Which biaxial strain in the (110) plane gives AlN (zinc blende) the wanted minimum direct gap

Which biaxial strain in the (110) plane puts the minimum direct gap of AlN (zinc blende) at 4.54 eV, allowing 0.02 eV either way? Runs with r2SCAN in GPAW 26.7.0 provide the answer. The atomic positions and cells come from an earlier relaxation with PBE. The calculations could be run only at -1.6, -0.8, 0, +0.8 and +1.6 %.

We start at 0 %. The result is 4.73 eV.

The value is too high. One run cannot tell us the direction, so we try +0.8 % next. The result is 4.55 eV.

This result is close enough to the target of 4.54 eV. The search is over after two runs.